Determination of the biaxial strain in the (001) plane at which CoNiSi4 (P4/mmm) reaches a specified strain normal to the plane

This entry records the search for the biaxial strain in the (001) plane at which the strain normal to the plane of CoNiSi4 (P4/mmm) reaches 2.0 %, within 0.5 %. Each run is a CHGNet 0.3.0 calculation performed in the chgnet package. Calculations are available only at the following settings: -3, -1.5, +1.5 and +3 %.

A first calculation at +1.5 % returns −2.8 %. So far the result is too low. It is known that a crystal that is stretched in a plane usually gets thinner across it. The search therefore moves to −3 %, which yields 4.4 %. Linear estimation from the two latest results suggests a setting of about −1.5 %. The nearest one available, −1.5 %, returns 1.7 %. This lies within the tolerance around the target of 2.0 %, and the search ends after three runs.